A search among crystals that contain sulfur for a given maximum zone-centre phonon frequency without LO shift

The goal is a maximum zone-centre phonon frequency without LO shift of 771 cm⁻¹, within 10 cm⁻¹. We test 12 crystals that contain sulfur one by one, using PBEsol in VASP.

The mean nearest-neighbour distance of the candidates, from earlier calculations, is listed below.

```
candidate   structure  mean nearest-neighbour distance (Å)
MgSnPbS3         P3m1                                 2.77
AlAsS4            I-4                                 2.20
Zn3Hg2SeS4       Imm2                                 2.39
MgZn2SeS2        Imm2                                 2.37
BaAg2S2        I4/mmm                                 2.76
Cd6TeSe3S2       P31m                                 2.59
Cd2TeS         P6_3mc                                 2.60
KS3Cl             R3m                                 2.44
CdAgAuSiS4        I-4                                 2.28
MgZn2CdS4        Amm2                                 2.36
BaAg2S2         P-3m1                                 2.71
BeS2             Cccm                                 2.08
```

Among crystals that contain sulfur, those with a larger mean nearest-neighbour distance mostly have a lower maximum zone-centre phonon frequency without LO shift, according to earlier results. The search uses this trend.

1. The search begins with KS3Cl, which gives 528 cm⁻¹.
2. Since this is too low, a crystal with a smaller mean nearest-neighbour distance is taken next: BeS2, with a mean nearest-neighbour distance of 2.08 Å, which gives 767 cm⁻¹.

This is the crystal sought. In total, two runs were made.